At which biaxial strain in the (0001) plane does the mean nearest-neighbour distance of Zr2HfTi2N5 (R3m) come to 2.184 Å? The answer is found by calculations with PBEsol in Quantum ESPRESSO. A deviation of up to 0.001 Å is accepted. Runs are possible only at the following settings: -1.5, -0.75, 0, +0.75 and +1.5 %.

The starting setting is 0 %. The calculated value there is 2.191 Å. The value so far is too high. Since stretching a crystal usually moves its atoms apart, the next setting is taken from the side this points to. That setting is −0.75 %. It gives 2.183 Å. The result is close enough to the target. The search finishes after two runs.